We are looking among 14 crystals of space group P6/mmm for one with a transverse speed of sound of 3.3 km/s, give or take 0.1 km/s. Each candidate is calculated separately with PET-MAD-S 1.6 in UPET 0.3.1. For each candidate, the mean nearest-neighbour distance is already known from earlier calculations, as listed here.

| candidate | mean nearest-neighbour distance (Å) |
|---|---|
| CaAl2 | 2.8572 |
| Ti | 2.7062 |
| SrCaPt10 | 2.7527 |
| WS2O | 2.1186 |
| CaZn3Cu2 | 2.6113 |
| MoO3 | 1.8973 |
| TaB2 | 1.9990 |
| WSe3 | 2.4463 |
| Li2La | 3.1310 |
| VB2 | 1.9093 |
| LaRu3B2 | 2.3485 |
| Al3Mo4 | 2.5646 |
| BaBi2 | 3.3946 |
| NbB2 | 2.0091 |

For crystals of space group P6/mmm, earlier results point to a pattern: when the mean nearest-neighbour distance is larger, the transverse speed of sound is mostly lower. We choose candidates with that in mind. The first candidate is VB2, and its transverse speed of sound comes out as 6.8 km/s. Above the target, so a larger mean nearest-neighbour distance is next: CaAl2 with 2.8572 Å. Result: 4.1 km/s. From the last two results, a straight line gives a mean nearest-neighbour distance of about 3.1381 Å. Closest among the rest is Li2La at 3.1310 Å, which gives 1.7 km/s. So here is where the search ends. Going by the results so far and the rule we searched with, the crystal we want should have a mean nearest-neighbour distance between 2.8572 Å and 3.1310 Å. None of the untried candidates falls in that window. The closest we got was CaAl2, at 4.1 km/s.